We searched 10 crystals of 5 elements for one with a Young's modulus of 242.77 GPa, to within 8.00 GPa. Candidates were calculated one after the other with LDA in VASP. For each candidate, the mean nearest-neighbour distance is already known from earlier calculations, as listed below.

\begin{tabular}{lrr}
\hline
candidate & structure & mean nearest-neighbour distance (Å) \\
\hline
YScGaInN4 & P2/m & 2.26 \\
BaCaTiRuO6 & Pmmm & 2.08 \\
BaSrZrSnO6 & F-43m & 2.21 \\
Na4Ag4TeSe2S & I4mm & 2.77 \\
BaSrZrTiO6 & F-43m & 2.14 \\
BaSrZrTiO6 & Pmm2 & 2.10 \\
AlGaIn2Sb3As & Pmm2 & 2.61 \\
Hf4TiSi2SnO16 & P-4m2 & 1.80 \\
Ba2ScGaO4F2 & I4/mmm & 2.15 \\
ZnCd3TeSe2S & Cm & 2.47 \\
\hline
\end{tabular}

For crystals of 5 elements, earlier results indicate that the Young's modulus is mostly lower where the mean nearest-neighbour distance is larger. The choice of candidates follows this trend. A first calculation for BaSrZrTiO6 (Pmm2) gives 228.80 GPa. The value lies below the target. A crystal with a smaller mean nearest-neighbour distance is therefore next: BaCaTiRuO6, whose mean nearest-neighbour distance is 2.08 Å. It gives 247.37 GPa. This crystal is the one we were looking for, and the search ends here.